At which biaxial strain in the (001) plane does the density of GdTiGe (I4/mmm) reach 7.36 g/cm³, within 0.02 g/cm³? This is answered here by calculations with PET-OMat-S in UPET. Keep in mind that runs exist only for -3, -2, -1 and 0 %, so the answer must be one of these settings.

A first calculation at -3 % yields 7.40 g/cm³. Because stretching a crystal usually lowers its density, a result that is too high tells us which side to search on. The next run uses -2 % and gives 7.31 g/cm³. For this case no setting is good enough. The target of 7.36 g/cm³ lies between the results for -3 % and -2 %, neighbours in the list of settings, and both miss it by more than the tolerance. -3 % comes closest, at 7.40 g/cm³, and a straight line through the two results meets the target at about -2.6 %.